## Choosing among crystals that contain platinum to match a set formation energy

The question here is which of 10 crystals that contain platinum has a formation energy of -0.781 eV/atom, to within 0.030 eV/atom. We calculate the formation energy for one candidate at a time with optB88-vdW in VASP.

From previous calculations, the volume per atom of each candidate is as follows.

| candidate | volume per atom (Å³) |
|---|---|
| Cu3Pt (Cu3Au type) | 13.0 |
| Pd3Pt (P-6m2) | 15.4 |
| PdPtSi (P6_3/mmc) | 14.9 |
| LiPt2Sn (Heusler) | 16.1 |
| LaPt5 (P6/mmm) | 19.1 |
| PdPtSi2 (P2_1/m) | 15.4 |
| In2Pt (antifluorite) | 22.6 |
| HgPt2Te3 (P-3m1) | 25.7 |
| NiPtRu2 (P2/m) | 13.7 |
| ZrPtSi (half-Heusler) | 19.3 |

Earlier results for crystals that contain platinum show that those with a larger volume per atom mostly have a lower formation energy, which guides the choice. The search begins with PdPtSi, giving -0.322 eV/atom. Too high, then, so we look for a larger volume per atom and pick LaPt5 (19.1 Å³). The result is -0.785 eV/atom. This is the crystal in question, found after two runs.